## Setting the pressure for a target density in ZnSn2Pb3S6 (P4mm)

The task is to find the pressure at which ZnSn2Pb3S6 (P4mm) has a density of 6.434 g/cm³, within 0.008 g/cm³. Calculations with PBEsol, run in SIESTA, provide the answer. The available runs cover 0, 0.5, 1 and 1.5 GPa and nothing in between.

Starting from 0.5 GPa, the calculation gives 6.488 g/cm³.

The value so far is too high. Since pressure raises the density, the next setting to try is 0 GPa, which gives 6.433 g/cm³.

This result falls inside the tolerance, and the search stops here.